# Pressure needed for Mg2SiO4 (Pnma) to reach a target volume per atom

The objective was a volume per atom of 9.99 Å³ (tolerance 0.02 Å³) for Mg2SiO4 (Pnma), adjusted through the pressure. Runs were done in GPAW 26.7.0 with PBEsol. The calculations could be set up at 0, 1.5, 3, 4.5 and 6 GPa and at no other settings.

The first run, at 3 GPa, gave 10.21 Å³. The last result was too high. The next setting, 6 GPa, was chosen on the side indicated by the fact that pressure lowers the volume per atom. It gave 10.00 Å³. The tolerance was met, and the search ended here.